### Share of Ag replaced by Cu needed to reach a target density of states near the Fermi level in ScAg (CsCl type)

The task is to find the share of Ag replaced by Cu at which ScAg (CsCl type) has a density of states near the Fermi level of 0.927 states/eV per atom, to within 0.010 states/eV per atom. The calculations use LDA in Quantum ESPRESSO. The runs were limited to 0, 25, 50, 75 and 100 %, and any answer has to be chosen from among these settings.

The first run, at 75 %, gives 0.870 states/eV per atom. This is too low, and with only one run it is not yet clear which way to go. A second run is therefore made at 50 %, giving 0.921 states/eV per atom. This is close enough to 0.927 states/eV per atom to stop, after two runs in total.